### Finding the biaxial strain in the (11-20) plane that gives ZnCd7S8 (P3m1) a target minimum direct gap

The minimum direct gap of ZnCd7S8 (P3m1) depends on the biaxial strain in the (11-20) plane. Which biaxial strain in the (11-20) plane gives 1.114 eV, within 0.007 eV? PW91 calculations in VASP 6.6.1 are used to find out. The crystal structures come from an earlier relaxation with PBEsol. Runs are available only at -0.8, 0, +0.8 and +1.6 %.

The first run is at 0 %. It gives 1.253 eV. That is too high. One run does not show which way to go. A second run is made at +1.6 %. It gives 1.116 eV. That is close enough to 1.114 eV. Search done after two runs.